Target: an electron affinity of 4.35 eV, within 0.07 eV. Candidates: 14 films that contain sulfur. Method: PBE in VASP, one calculation at a time. Before these calculations, the structures were relaxed with PBEsol.

Each candidate has a known band gap from earlier work. The values are these:

\begin{tabular}{lrrr}
\hline
candidate & crystal structure & film & band gap (eV) \\
\hline
PdSeS(100) & Pca2\_1 & 5.8 Å & 0.7 \\
Mg2Zn2CdS5(11-20) & R3m & 7.9 Å & 2.6 \\
SnSO(001) & P2\_13 & 8.6 Å & 0.7 \\
Ge3Sn3Te3SeS2(010) & Cm & 12.4 Å & 0.7 \\
Ge5Te4S(010) & Cm & 6.1 Å & 0.5 \\
SnSeS(110) & Imma & 10.6 Å & 0.6 \\
InAgS2(110) & I-42d & 8.2 Å & 1.3 \\
Al2CS(11-20) & P3m1 & 8.6 Å & 1.4 \\
Zn2SO(110) & P4/mmm & 7.1 Å & 0.5 \\
MgZn4S5(100) & I-4 & 12.8 Å & 1.7 \\
Cd5TeSeS3(11-20) & R3m & 4.2 Å & 2.1 \\
SrSnS3(010) & Pnma & 5.8 Å & 1.6 \\
Hg2TeS(11-20) & R3m & 4.4 Å & 1.3 \\
GaCuSeS(010) & Cc & 7.7 Å & 1.3 \\
\hline
\end{tabular}

Among films that contain sulfur, earlier results link the two properties. When the band gap is larger, the electron affinity is mostly smaller. The choice follows this. Mg2Zn2CdS5(11-20) is calculated first. It gives 3.54 eV. Too low. Next comes a crystal with a smaller band gap, SrSnS3(010) (1.6 eV). Result: 4.49 eV. Draw a straight line through the last two results. The target falls at a band gap of roughly 1.7 eV. Next: MgZn4S5(100), with 1.7 eV. It gives 4.31 eV. The result is within the tolerance. The search ends with this crystal.